Finding the pressure at which Si3SnO8 (R3m) reaches a target lattice parameter a

Which pressure gives Si3SnO8 (R3m) a lattice parameter a of 5.438 Å, allowing 0.009 Å? The answer comes from calculations with PET-OMat-S, run in UPET. Runs can only be done at 0, 2.5, 5 and 7.5 GPa. Nothing in between is available.

A first run at 0 GPa gives a value of 5.458 Å. We know that pressure usually shortens the lattice parameters. With the value so far too high, the next setting to try is 5 GPa. It gives 5.374 Å. Between 0 GPa and 5 GPa the value crosses the target, so 2.5 GPa is tried next, giving 5.415 Å. Neither 0 GPa nor 2.5 GPa, adjacent among the available settings, gives a result within the tolerance, although their results enclose 5.438 Å. The closer of the two is 0 GPa with 5.458 Å. A linear estimate places the crossing at about 1.2 GPa.